Here the search runs over 8 crystals of space group P1: the aim is a minimum direct gap of 3.609 eV, within 0.100 eV, and each candidate is calculated on its own with AM05 in SIESTA 5.4.2.

Previous calculations supply the mean nearest-neighbour distance of all the candidates, gathered in the table below.

<table>
<tr><th>candidate</th><th>mean nearest-neighbour distance (Å)</th></tr>
<tr><td>Ag4SiGeS6</td><td>2.2758</td></tr>
<tr><td>Cu4SiGeS6</td><td>2.2114</td></tr>
<tr><td>Zr3HfO8</td><td>2.0800</td></tr>
<tr><td>MgTiS3</td><td>2.3675</td></tr>
<tr><td>Zr3HfS8</td><td>2.5173</td></tr>
<tr><td>Li4SiGeS6</td><td>2.2373</td></tr>
<tr><td>Zr3HfSe8</td><td>2.6551</td></tr>
<tr><td>SiO2</td><td>1.6286</td></tr>
</table>

Previous results for crystals of space group P1 suggest a useful rule: where the mean nearest-neighbour distance is larger, the minimum direct gap is mostly smaller. The search makes use of this.

We start with Ag4SiGeS6, which gives 0.747 eV.

Too low, so we turn to a smaller mean nearest-neighbour distance, choosing Zr3HfO8 (2.0800 Å), which gives 3.664 eV.

With that result, the search has found its crystal, after two runs.